The pressure that brings MgZn3O4 (Pm) to a chosen lattice parameter a

At what pressure does the lattice parameter a of MgZn3O4 (Pm) reach 5.181 Å, within 0.005 Å? Calculations with PBE in Quantum ESPRESSO answer the question. The calculations could be run only at 0, 2, 4, 6 and 8 GPa.

The first run, at 0 GPa, gives 5.261 Å. The result is too high. Basic physics says that pressure usually shortens the lattice parameters. This makes 2 GPa the sensible next setting. It returns 5.232 Å. Following a straight line through the last two points leads to about 5.5 GPa. The nearest setting on offer is 6 GPa, and it yields 5.178 Å. That is within the tolerance, so the search ends here.